## A target minimum direct gap among crystals of three elements

The search covers 9 crystals of three elements. Target: a minimum direct gap of 4.6 eV, within 0.1 eV. Each candidate is calculated in turn, with PBE+D3(BJ) in VASP. Structure relaxation used a different method: PBE.

The mean atomic mass of all candidates is already at hand:

```
candidate  structure  mean atomic mass (u)
LiAg3Cl4        C2/m                    59
LiAlO2      P4_12_12                    16
Na3BiSe3       P2_13                    74
AlSbO4        P3_221                    35
AsPO5             Cc                    27
LiBS2          I-42d                    20
AlGaO3          R-3c                    29
SiGeO4          P2_1                    27
AlGa2As3        P3m1                    65
```

The choice is guided by earlier results for crystals of three elements. There, a higher mean atomic mass usually means a smaller minimum direct gap.

The opening candidate, AlGa2As3, yields 0.5 eV. The result is too low. Next is LiAlO2, with a lower mean atomic mass (16 u). It gives 4.7 eV. The result matches 4.6 eV. This crystal is the answer.